# Finding the biaxial strain in the (10-10) plane at which CdTe (P3_121) reaches a given density

The task is to determine the biaxial strain in the (10-10) plane that brings the density of CdTe (P3_121) to 6.22 g/cm³, allowing a deviation of 0.01 g/cm³. Each run is a CHGNet 0.3.0 calculation in the chgnet package. Consider only -3, -1.5, 0, +1.5 and +3 %, since runs at any other setting are not possible here.

The first run, at 0 %, gives 6.12 g/cm³.
The value so far is too low. Since stretching a crystal usually lowers its density, the next setting is -1.5 %. It gives 6.16 g/cm³.
From the last two runs, a linear estimate gives -3.7 %. The run at the nearest setting, -3 %, yields 6.22 g/cm³.
The result is within the tolerance of the target value, so no further run is needed. The search took three runs.